The band gap of In2CdSe4 (P-42m) depends on the shear strain between [110] and [001]. Which shear strain between [110] and [001] gives 1.50 eV, within 0.01 eV? HSE06@PBE calculations in GPAW are used to find out. Relaxation of the structures was done earlier, with PBEsol. Runs are available only at 0, +2.25, +4.5 and +6.75 %.

At 0 %, the first run gives 1.70 eV. First run: extreme setting, value too high. Remaining settings lie on one side. Run at +4.5 % gives 1.58 eV.

A linear estimate from the last two runs puts the target at about +7.5 %. The next run is at +6.75 %, the nearest setting. Result: 1.50 eV. This meets the target of 1.50 eV. No further runs.